# The biaxial strain in the (001) plane at which ZrSO (P4/nmm) reaches a target minimum direct gap

Target: a minimum direct gap of 0.531 eV for ZrSO (P4/nmm), within 0.010 eV, reached by adjusting the biaxial strain in the (001) plane. Method: LDA, in CP2K. Within this protocol, a run can be made at each of -1.5, -0.75, 0, +0.75 and +1.5 %, and at no setting outside this list.

At 0 %, the starting point, the calculation gives 0.605 eV. The value lies above the target, and a single point does not tell the direction, so we try +1.5 % next and obtain 0.747 eV.

The last two runs, joined by a straight line, point to roughly -0.78 %. The closest setting that can be used is -0.75 %, and it yields 0.534 eV. The deviation from the target is now within the tolerance. The search therefore ends after three runs.